## Selection of a crystal with a target maximum atomic spin moment from crystals of three elements

Among 11 crystals of three elements, a crystal is sought whose maximum atomic spin moment equals 3.569 μB to within 0.100 μB. Candidates are calculated one after the other with PBEsol in Quantum ESPRESSO.

The table below gives, for each candidate, the volume per atom from earlier calculations.

```json
[
  {"candidate": "HfCoSi", "structure": "half-Heusler", "volume per atom (Å³)": 15.601},
  {"candidate": "Co4Rh3Ru5", "structure": "C2", "volume per atom (Å³)": 12.402},
  {"candidate": "Cr5Te3S5", "structure": "Cm", "volume per atom (Å³)": 18.738},
  {"candidate": "TaVN2", "structure": "P4/mmm", "volume per atom (Å³)": 9.599},
  {"candidate": "TiCrN2", "structure": "Fd-3m", "volume per atom (Å³)": 8.898},
  {"candidate": "MnNi2Sb", "structure": "P4/mmm", "volume per atom (Å³)": 13.742},
  {"candidate": "Mn2ZnSe4", "structure": "spinel", "volume per atom (Å³)": 20.413},
  {"candidate": "TiNbCo4", "structure": "Pmma", "volume per atom (Å³)": 11.983},
  {"candidate": "Mn3ZnO7", "structure": "R-3", "volume per atom (Å³)": 10.580},
  {"candidate": "CoNiCu2", "structure": "I-4m2", "volume per atom (Å³)": 10.827},
  {"candidate": "CrAuS2", "structure": "R-3m", "volume per atom (Å³)": 18.279}
]
```

Earlier results for crystals of three elements show that those with a larger volume per atom mostly have a larger maximum atomic spin moment. This guides the choice of candidates. The first candidate is TiNbCo4, whose maximum atomic spin moment comes out as 0.403 μB. This is too low, so a crystal with a larger volume per atom is taken next: Mn2ZnSe4, whose volume per atom is 20.413 Å³. It gives 3.521 μB. This identifies the crystal sought, after two runs.